### CsPt2Se3 (R-3m): setting the band gap by varying the pressure

For CsPt2Se3 (R-3m), the pressure is sought at which the band gap comes to 0.806 eV (within 0.010 eV). Calculations with PBE in VASP were used for this. The available settings are limited to 0, 2, 4 and 6 GPa.

The initial run was done at 0 GPa and yields 1.030 eV.

2 GPa was taken next, giving 0.959 eV. This follows because the first run, made at an extreme setting, was too high, so only settings on one side were left.

A straight line through the last two runs reaches the target at about 6.3 GPa. The nearest available setting is 6 GPa, which gives 0.802 eV.

The result is close enough to the target of 0.806 eV, and three runs were needed in total.